This section seeks the biaxial strain in its plane that brings the mean nearest-neighbour distance of Cu2Sb2Se5 (single layer) to 2.6788 Å, within 0.0020 Å. The calculations are done with PBE in GPAW. Within this work, runs are possible at -2, -1, 0, +1 and +2 % and at no other settings.

First, 0 % is tried, giving 2.6888 Å.

It is known that stretching a crystal usually moves its atoms apart. With the present value too high, the next run therefore uses -1 %, which yields 2.6819 Å.

Since the last step did not go far enough, -2 % comes next, giving 2.6740 Å.

No setting reaches the target. The neighbouring settings -2 % and -1 % give results on either side of 2.6788 Å, but neither lies within the tolerance. The closer of the two is -1 %, with 2.6819 Å. A straight line between the two results reaches the target at about -1.4 %.